Screening films that contain indium by electron affinity

The aim was to find, among 10 films that contain indium, one whose electron affinity is 4.213 eV to within 0.050 eV, calculating candidates one after another with SCAN in VASP. Before the calculations, the structures were relaxed with a different method, PBE.

Earlier calculations give the band gap of each candidate, listed below.

```json
[
  {"candidate": "GaInSbAs(11-20)", "crystal structure": "P3m1", "film": "8.7 Å", "band gap (eV)": 1.100},
  {"candidate": "InAs(110)", "crystal structure": "zinc blende", "film": "4.4 Å", "band gap (eV)": 1.678},
  {"candidate": "AlGaInAs3(11-20)", "crystal structure": "P3m1", "film": "10.4 Å", "band gap (eV)": 1.113},
  {"candidate": "GaInN2(11-20)", "crystal structure": "–", "film": "7 Å, Ga at the surface", "band gap (eV)": 1.016},
  {"candidate": "InN(11-20)", "crystal structure": "–", "film": "7 Å, In at the surface", "band gap (eV)": 0.668},
  {"candidate": "InP(10-10)", "crystal structure": "wurtzite", "film": "14.6 Å", "band gap (eV)": 1.130},
  {"candidate": "GaInAsP(11-20)", "crystal structure": "R3m", "film": "8.3 Å", "band gap (eV)": 1.365},
  {"candidate": "Ga2In3Sb2As3(11-20)", "crystal structure": "R3m", "film": "4.4 Å", "band gap (eV)": 1.406},
  {"candidate": "AlInAs2(11-20)", "crystal structure": "R3m", "film": "8.4 Å", "band gap (eV)": 1.475},
  {"candidate": "Li4In2Te3(111)", "crystal structure": "–", "film": "11 Å, In at the surface", "band gap (eV)": 1.951}
]
```

Earlier results for films that contain indium show that those with a larger band gap mostly have a smaller electron affinity, which guides the choice among these candidates.

For Ga2In3Sb2As3(11-20), the first candidate, the electron affinity is 3.793 eV. As this falls short of the target, we moved to InP(10-10), a crystal with a smaller band gap (1.130 eV), which gives 4.246 eV. That is close enough to the target, 4.213 eV, and the search ends with this crystal after two runs.